### Pressure as a control on the volume per atom of Cu2ZnSnS4 (I-4)

Calculations with PBEsol in VASP are used to determine the pressure at which Cu2ZnSnS4 (I-4) has a volume per atom of 18.9 Å³, to within 0.2 Å³. It should be kept in mind that the calculations were restricted to 0, 4, 8 and 16 GPa.

We begin at 8 GPa, where the calculation yields 17.9 Å³. The current value is too low, and the physics offers a clear guide here: pressure lowers the volume per atom. Following this, the search turns to 0 GPa, where the value is 19.4 Å³. A straight line through the last two runs reaches the target at about 2.7 GPa. The nearest available setting is 4 GPa, which gives 18.6 Å³. The settings 0 GPa and 4 GPa are neighbours in the available range, and the target of 18.9 Å³ lies between their results, yet neither result falls within the tolerance. The closest is 4 GPa, with 18.6 Å³. A straight line between the two results would reach the target at about 2.5 GPa.

The following table summarizes each of the runs described above, in order of execution.

| pressure (GPa) | volume per atom (Å³) |
|---|---|
| 8 | 17.9 |
| 0 | 19.4 |
| 4 | 18.6 |